This search goes through 8 crystals that contain bromine, one at a time, until one shows a band gap of 6.8 eV within 0.2 eV. Method: PBE0@PBE in GPAW. Relaxation was done separately, with PBEsol, ahead of these calculations.

For guidance, the known mean atomic mass of all candidates:

| candidate | structure | mean atomic mass (u) |
|---|---|---|
| CaBr2 | Pnnm | 67 |
| LiBr | CsCl type | 43 |
| AgBr | rock salt | 94 |
| LiSbBr2F2 | Pmn2_1 | 54 |
| SnPBr | Cm | 77 |
| NaBrO3 | P2_13 | 30 |
| Sn4P4IBr3 | P1 | 80 |
| Rb2BrClO6 | Cm | 38 |

Among crystals that contain bromine, a higher mean atomic mass has mostly gone with a smaller band gap in earlier results, so that guides which candidate to try.

1. Starting with Rb2BrClO6: 6.2 eV.
2. That is below the target, so the next candidate should have a lower mean atomic mass: NaBrO3, whose mean atomic mass is 30 u. It gives 6.9 eV.

The search ends here, with this crystal as the answer.